## Finding the biaxial strain in the (0001) plane that gives ScCu3Se3 (R-3) a chosen volume per atom

This part searches for a value of the biaxial strain in the (0001) plane that brings the volume per atom of ScCu3Se3 (R-3) to 18.232 Å³. Results within 0.050 Å³ count as a match. The method is PBEsol, and the program is GPAW 26.7.0. Results can be computed for -1.5, 0, +1.5 and +3 %, but not for any other setting.

The search begins at 0 %. Here the result is 17.872 Å³. So far the result is too low. Since stretching a crystal usually gives it more volume, the next setting should be +3 %. The run with +3 % gives 18.589 Å³.

I drew a straight line through the last two results. It meets the target at about +1.5 %. The nearest setting is +1.5 %, which gives 18.229 Å³. The result matches 18.232 Å³ within the tolerance. So the search stops after three runs.